**Finding a target formation energy among crystals that contain indium**

The task: find, among 9 crystals that contain indium, one with a formation energy of −1.6469 eV/atom, to within 0.0300 eV/atom. Each candidate is calculated separately with PET-MAD-S 1.6 in UPET.

Each candidate has a known mean atomic mass, as follows:

```
candidate          mean atomic mass (u)
InPt6As (P4/mmm)                    170
Sc4AlInN6 (Pmmn)                     34
Sc3GaIn2N6 (P2/m)                    43
In4Sb3As (P3m1)                     112
Sc2AlIn3N6 (Pmm2)                    45
In2AsP (C2)                          84
In2CS (R3m)                          68
In4Sb2AsP (P3m1)                    101
AgInTe2 (R-3m)                      119
```

Among crystals that contain indium, earlier results link mean atomic mass and formation energy: those with a higher mean atomic mass mostly have a higher formation energy. This helps us pick.

1. For Sc3GaIn2N6, the first candidate, the formation energy is −1.0802 eV/atom.
2. This is too high. So the next crystal should have a lower mean atomic mass. We take Sc4AlInN6, with mean atomic mass 34 u. It gives −1.6489 eV/atom.

That matches the target. The search stops here.